## Finding a target maximum zone-centre phonon frequency without LO shift in crystals with the Heusler structure

We search 11 crystals with the Heusler structure for one with a maximum zone-centre phonon frequency without LO shift of 149.29 cm⁻¹, within 7.00 cm⁻¹. Each candidate is calculated separately with r2SCAN in GPAW 26.7.0.

Each candidate's mean atomic mass is given here:

<table>
<tr><th>candidate</th><th>mean atomic mass (u)</th></tr>
<tr><td>Li2CdSn</td><td>61.25</td></tr>
<tr><td>LiCdPd2</td><td>83.05</td></tr>
<tr><td>ScCdAg2</td><td>93.28</td></tr>
<tr><td>Sc2ZnIr</td><td>86.88</td></tr>
<tr><td>Li2CdGe</td><td>49.73</td></tr>
<tr><td>Li2CdPb</td><td>83.37</td></tr>
<tr><td>Ba2AgSb</td><td>126.07</td></tr>
<tr><td>LiAl2Ni</td><td>29.90</td></tr>
<tr><td>TiCo2Sn</td><td>71.11</td></tr>
<tr><td>Li2MgPb</td><td>61.35</td></tr>
<tr><td>NaLi2Sb</td><td>39.66</td></tr>
</table>

In crystals with the Heusler structure, a lower maximum zone-centre phonon frequency without LO shift mostly goes with a higher mean atomic mass, according to earlier results. This guides the search.

We calculate LiAl2Ni first and get 503.62 cm⁻¹.

The value is above the target. We move to a higher mean atomic mass and try Ba2AgSb (126.07 u), which gives 91.16 cm⁻¹.

Below target. ScCdAg2 has a lower mean atomic mass, 93.28 u, and gives 201.31 cm⁻¹.

Summary: no hit. Expected mean atomic mass: between 93.28 u and 126.07 u, based on the results and the search rule. Untried candidates in that range: none. Closest result: ScCdAg2, with 201.31 cm⁻¹.